**Screening sheets that contain sulfur for a target electron affinity**

We look for a crystal among 11 sheets that contain sulfur whose electron affinity is 5.556 eV, to within 0.050 eV. Each candidate is calculated in turn with LDA, using GPAW with local orbitals. The crystal structures used here had been relaxed beforehand with PBE+D3(BJ). The table below gives the band gap of the candidates, as obtained in earlier calculations.

```
candidate	form	band gap (eV)
HfS2	2 layers	0.9
HfSeS	3 layers	0.3
MoTeS	2 layers	0.9
ZrSeS	single layer	0.4
PtSnS4	single layer	1.2
GaInSeS	2 layers	1.0
WMo2S6	single layer	1.8
WMoS4	3 layers	1.0
ZrHfSe3S	single layer	0.3
Hf2TiS6	2 layers	0.4
Pt3Se4S2	single layer	1.5
```

For sheets that contain sulfur, previous results indicate that the electron affinity is mostly smaller where the band gap is larger. This trend is used to choose candidates.

For Hf2TiS6, the first crystal calculated, the result is 5.917 eV. That is above the target, so we choose HfS2, whose band gap of 0.9 eV is larger. It gives 5.569 eV. The search is complete after two runs, with this crystal as the result.